# Which of the crystals that contain indium had the band gap we wanted

Among 16 crystals that contain indium, we looked for a crystal whose band gap came to 0.42 eV, to within 0.06 eV, running PBE in SIESTA for one candidate at a time. The structures we used had already been relaxed with PBEsol, a different method from the one used here. The table below gave the mean atomic mass of each candidate, known before the search started.

```
candidate	structure	mean atomic mass (u)
AlIn3N4	P3m1	53.43
AlIn3N4	C2/m	53.43
Al2Ga2InSb5	R3m	91.70
InCu2	P6_3/mmc	80.64
Sc3InN4	Pm-3m	38.21
In3AsN2	Imm2	74.57
AlInP2	F-43m	50.94
InMo4S8	F-43m	58.08
ScGa2InO6	R3	39.52
ScInN2	P3m1	46.95
AlIn3N4	P-43m	53.43
Ti12In2TlSn	P-6m2	70.45
YSc2In2N5	P-1	47.85
LuMgGa3In3	P-4m2	94.11
AlInCu	Fmmm	68.45
YSc4InN6	Cm	38.97
```

For crystals that contain indium, earlier results suggested that when the mean atomic mass was higher, the band gap was mostly smaller. That steered the choice. First up was InCu2. Its band gap was 0.00 eV. The value was too low. Next came Ti12In2TlSn, a crystal with a lower mean atomic mass (70.45 u), and it gave 0.00 eV. It was too low, so we went for a crystal with a lower mean atomic mass. That was InMo4S8, at 58.08 u, and it came out at 0.00 eV. With the result below the target, we chose YSc2In2N5, which had a lower mean atomic mass at 47.85 u, and got 1.44 eV. That was too high, so the next crystal had a higher mean atomic mass. It was AlIn3N4 (P3m1), with 53.43 u, and it gave 0.39 eV. So this was the crystal we had been looking for.